The target is an effective hole mass of 1.960 mₑ within 0.040 mₑ. Candidates are 13 crystals that contain magnesium, calculated successively with PBEsol in Quantum ESPRESSO 7.5. Previously calculated minimum direct gaps of the candidates are given below.

```
candidate	minimum direct gap (eV)
Mg2Zn4Te3Se3 (P3m1)	0.627
MgGaInO4 (Imma)	2.215
MgZn3Hg2S6 (Cm)	0.863
MgHgS2 (P3m1)	0.696
MgZn3S4 (P3m1)	2.225
MgZn2O3 (I-4m2)	1.405
Mg2HgS3 (P3m1)	1.014
Mg3Zn4CdO8 (Pm)	0.869
MgIn2GeN4 (I-4)	0.883
Mg3Zn2CdTe6 (P3m1)	1.090
MgO (P4_2/mnm)	3.391
MgZn4Se2S3 (R3m)	1.616
Mg3Cd2Te2Se3 (R3m)	0.510
```

For crystals that contain magnesium, earlier results link a larger minimum direct gap mostly to a larger effective hole mass. This guides the selection.

1. MgZn3Hg2S6 is tried first, with an effective hole mass of 0.371 mₑ.
2. This is too low, so a crystal with a larger minimum direct gap follows: MgO (3.391 eV), giving 1.951 mₑ.

This crystal fulfils the requirement, and the search is complete after two runs.